Films that contain aluminium: looking for a given electron affinity

Using TPSS in VASP 6.6.1, we calculate the electron affinity of candidates from a set of 11 films that contain aluminium, one at a time, until one lies within 0.080 eV of 3.710 eV. We did not relax the structures with the same method. They had already been relaxed with PBEsol. We start from the band gap of each candidate, which earlier calculations provide. The table shows the values.

```json
[
  {"candidate": "ScAlGaN3(110)", "crystal structure": "I4mm", "film": "8.6 Å", "band gap (eV)": 1.7},
  {"candidate": "Ga3AlAs4(11-20)", "crystal structure": "P3m1", "film": "10.0 Å", "band gap (eV)": 1.3},
  {"candidate": "Al3Ga2As3P2(100)", "crystal structure": "Imm2", "film": "7.9 Å", "band gap (eV)": 1.1},
  {"candidate": "Sc2AlN3(100)", "crystal structure": "Cmc2_1", "film": "16.0 Å", "band gap (eV)": 1.0},
  {"candidate": "AlCoO3(0001)", "crystal structure": "R-3", "film": "12.9 Å", "band gap (eV)": 1.1},
  {"candidate": "Al2PN(11-20)", "crystal structure": "R3m", "film": "6.9 Å", "band gap (eV)": 1.5},
  {"candidate": "AlSb(110)", "crystal structure": "zinc blende", "film": "10.9 Å", "band gap (eV)": 0.5},
  {"candidate": "Al4Sb3As(010)", "crystal structure": "Cm", "film": "4.3 Å", "band gap (eV)": 1.6},
  {"candidate": "AlGa2SbP2(11-20)", "crystal structure": "–", "film": "8 Å, Sb at the surface", "band gap (eV)": 0.9},
  {"candidate": "AlGa2In2P5(010)", "crystal structure": "Imm2", "film": "4.0 Å", "band gap (eV)": 1.8},
  {"candidate": "Al2O3(11-20)", "crystal structure": "R-3c", "film": "9.5 Å", "band gap (eV)": 3.5}
]
```

For films that contain aluminium, earlier results suggest that the band gap and the electron affinity move in opposite directions: a larger band gap mostly means a smaller electron affinity. The choice of candidate follows this rule.

The first candidate is Al3Ga2As3P2(100), and its electron affinity comes out as 4.199 eV. Since the result is too high, the next candidate should have a larger band gap. We take Al2PN(11-20) (1.5 eV) and get 3.747 eV. This is the one we were looking for, found after two runs.